To find which of 13 crystals that contain nitrogen has a density of 4.33 g/cm³ within 0.20 g/cm³, I calculated the density for one candidate at a time with PET-OMAD-S in UPET.

The mean atomic mass is already known for every candidate, as listed below.

| candidate | mean atomic mass (u) |
|---|---|
| TiMoCN (P3m1) | 42.46 |
| ZrSiGeN4 (Cm) | 35.42 |
| BeSiN2 (P3m1) | 16.28 |
| Ga4AsN3 (Cm) | 49.48 |
| ScAl2InN4 (P2/m) | 33.72 |
| GaIn2BN4 (P3m1) | 45.78 |
| Ga3AlN4 (Cc) | 36.52 |
| ScAlN2 (P2/m) | 24.99 |
| MgCN2 (I-42d) | 16.08 |
| TiSiGe2N4 (I-4) | 34.66 |
| Al6As5N (P31m) | 45.88 |
| Y2AlGa2InN6 (P1) | 45.26 |
| TaNbN2 (Pmma) | 75.47 |

Looking at earlier results for crystals that contain nitrogen, the ones with a higher mean atomic mass mostly show a higher density, so the mean atomic mass serves as a guide in the choice. First up is Y2AlGa2InN6, with a density of 5.51 g/cm³. We are above the target, so I chose ZrSiGeN4, which has a lower mean atomic mass (35.42 u). The calculation gives 5.37 g/cm³. Too high. A lower mean atomic mass should help, so ScAlN2 is next, with a mean atomic mass of 24.99 u, and it gives 4.25 g/cm³. So this crystal is the one, found after three runs.